## Finding the biaxial strain in its plane at which NbSnSe4 (single layer) reaches a target film height

Calculations with PBEsol in GPAW 26.7.0 were used to determine the biaxial strain in its plane at which NbSnSe4 (single layer) attains a film height of 3.15 Å, within 0.01 Å. Within this study, runs can be made at 0, +1, +2 and +3 % and at no other setting.

Starting from +3 %, we obtain 3.04 Å. +2 % was tried next, because the first run, made at the end of the range of settings, gave a value that was too low and left candidates on one side only. It gave 3.08 Å. At 0 %, the setting closest to the linear estimate of +0.3 %, the result is 3.15 Å. No further settings were tried, as this value falls within the tolerance. The search thus required three runs.

Below, each run discussed in this section is listed in the sequence in which it was made.

```
strain (%)  height (Å)
3                 3.04
2                 3.08
0                 3.15
```